**The biaxial strain in the (0001) plane at which WMoN2 (P-3m1) reaches a target volume per atom**

For WMoN2 (P-3m1), we search for the biaxial strain in the (0001) plane that gives a volume per atom of 10.27 Å³ within 0.01 Å³. The calculations use PBE in Quantum ESPRESSO 7.5. Calculations are possible at -1, -0.5, 0, +0.5 and +1 % and at no intermediate or further settings.

The search begins at +0.5 %, where the result is 10.20 Å³. The current result is too low. It is known that stretching a crystal usually gives it more volume. The search accordingly steps to +1 %, where the value becomes 10.27 Å³. With this value inside the tolerance, no further run is needed.